From a pool of 10 crystals with the fluorite structure, one candidate at a time is calculated with LDA in VASP 6.6.1, with the goal of finding a lattice parameter a of 5.33 Å to within 0.05 Å. The mean atomic mass, already known for every candidate, is listed below.

```
candidate,mean atomic mass (u)
HfS2,80.87
GaSn2,102.38
HfO2,70.16
CdF2,50.14
SnF2,52.24
RuSi2,52.41
HfSe2,112.14
CeO2,57.37
PtW2,187.59
YH2,30.31
```

Previous results for crystals with the fluorite structure reveal a positive correlation: those with a higher mean atomic mass mostly exhibit a larger lattice parameter a. This informs the order of evaluation.

We begin with RuSi2, for which the lattice parameter a is 5.61 Å. The result is above the target, so YH2, with a lower mean atomic mass of 30.31 u, is calculated next and gives 5.11 Å. A linear estimate based on the two latest results gives a mean atomic mass of about 40.03 u. The closest remaining crystal, CdF2 (50.14 u), yields 5.32 Å. The result agrees with 5.33 Å within the tolerance, so this crystal is the one sought.